Finding a crystal with a set band gap among crystals that contain gallium

To find which of 9 crystals that contain gallium reaches a band gap of 2.253 eV within 0.200 eV, we ran HSE06@PBE calculations in GPAW, one candidate at a time. The structures used here had been relaxed beforehand with PBEsol.

The candidates and their already known mean atomic masses were as follows.

| candidate | structure | mean atomic mass (u) |
|---|---|---|
| AlGa2InSb4 | Pmm2 | 96.0 |
| Al2GaInP4 | I-42m | 45.3 |
| GaAl3N4 | Cc | 25.8 |
| AlGa5P3N3 | Cm | 42.5 |
| AlGa5N6 | P31m | 38.3 |
| Ga4As2PN | Aem2 | 59.2 |
| AlGa2P3 | I-4m2 | 43.2 |
| GaAlSb2 | Pmc2_1 | 85.1 |
| Li3Al2GaO6 | C2/m | 20.0 |

For crystals that contain gallium, earlier results indicated that the band gap is mostly smaller where the mean atomic mass is higher. The choice was guided by this.

First calculated was GaAl3N4, with a band gap of 4.875 eV.

Since the result was too high, we chose Ga4As2PN, with a higher mean atomic mass (59.2 u). Its result was 1.210 eV.

A linear estimate gave about 49.7 u for the mean atomic mass. The closest candidate left was Al2GaInP4, with 45.3 u, and it came out at 2.327 eV.

This crystal met 2.253 eV, which ended the search after three runs.